Calculations with PBEsol in GPAW are used to determine the pressure at which the volume per atom of Ta3Si5 (P4/mmm) equals 14.2 Å³, within 0.1 Å³. Calculations are available only at the following settings: 0, 5, 10 and 15 GPa.

The first run, at 0 GPa, gives 14.9 Å³. It is known that pressure lowers the volume per atom. As the value was too high, the search moved to 5 GPa, and the result was 14.5 Å³. Linear estimation from the last two runs places the target near 8.8 GPa. The closest available setting, 10 GPa, gives 14.1 Å³. The result agrees with the target of 14.2 Å³ within the tolerance, so no further runs were made.

The table below lists all runs described above, in the order in which they were made.

| pressure (GPa) | volume per atom (Å³) |
|---|---|
| 0 | 14.9 |
| 5 | 14.5 |
| 10 | 14.1 |